ZnSiO3 (C2/m): reaching a set density by adjusting strain along [010] under uniaxial stress

For ZnSiO3 (C2/m), I want to know at which strain along [010] under uniaxial stress the density equals 4.688 g/cm³ to within 0.004 g/cm³. I run VASP 6.6.1 with PBE at a series of settings to find out. I can only run calculations at the following settings: 0, +1, +2 and +3 %.

My first calculation was at 0 %. The result is 4.775 g/cm³.

The value so far was too high. Since stretching a crystal usually lowers its density, I moved to +1 %, on the side this points to, and obtained 4.747 g/cm³.

From a straight line through the two most recent points, the target should be near +3.1 %. Running at +3 %, the closest available setting, gives 4.690 g/cm³.

This result lies within the tolerance, and I ended the search at this point.